Calculations with BLYP in Quantum ESPRESSO 7.5 are used to identify which of 8 crystals of space group Cmmm has a band gap of 1.5 eV, to within 0.1 eV. They are done one candidate at a time. For each candidate, the mean nearest-neighbour distance has already been calculated. These values are collected in the following table.

| candidate | mean nearest-neighbour distance (Å) |
|---|---|
| TiGeO4 | 1.945 |
| SiGeO4 | 1.839 |
| Ta3AlC4 | 2.226 |
| TiTa3C4 | 2.242 |
| SnSiO4 | 1.869 |
| Ta3NbC4 | 2.256 |
| ZrSiO4 | 1.882 |
| HfSiO4 | 1.879 |

The choice is guided by earlier results for crystals of space group Cmmm, which show that those with a larger mean nearest-neighbour distance mostly have a smaller band gap.

1. The calculation for Ta3AlC4, the first candidate, yields 0.0 eV.
2. This is too low, so a crystal with a smaller mean nearest-neighbour distance is chosen next: TiGeO4, with a mean nearest-neighbour distance of 1.945 Å. It gives 1.2 eV.
3. A linear estimate from the last two results suggests a mean nearest-neighbour distance of about 1.875 Å. The closest remaining candidate is HfSiO4, at 1.879 Å, which yields 1.9 eV.
4. A straight line through the last two results puts the target at a mean nearest-neighbour distance of about 1.917 Å. Of the remaining candidates, ZrSiO4 comes nearest (1.882 Å), and it gives 1.5 eV.

This agrees with the target of 1.5 eV within the tolerance, which identifies the crystal sought after four runs.